For Sr2SnO4 (Cmce), I'm looking for the thickness of a film with (110) faces that gives an electron affinity of 2.595 eV ± 0.030 eV, using PBEsol in the unnamed code. Calculations were possible at 5.2, 7.8, 10.4 and 13 Å, and at no other settings.

At 10.4 Å the result is 2.895 eV. The value is above the target, but one run says nothing about the slope. A second run at 7.8 Å gives 2.611 eV. Good enough. The search ends here, after two runs in total.